For In4Te2SeS (P3m1), the biaxial strain in the (0001) plane is changed until the mean nearest-neighbour distance is 2.721 Å, within 0.001 Å. All runs are done with SevenNet-l3i5+D3(BJ) in SevenNet 0.13.0. Only the values -4.5, -3, -1.5 and 0 % can be sampled in the calculations.

At 0 %, the first run gives 2.730 Å.

The last value was too high. It is known that stretching a crystal usually moves its atoms apart. This points to −3 % as the next setting. The run gave 2.712 Å.

The last two runs, joined by a straight line, point to about −1.5 %. At −1.5 %, the nearest available setting, the result is 2.720 Å.

This is within the tolerance of the target. The search ends here.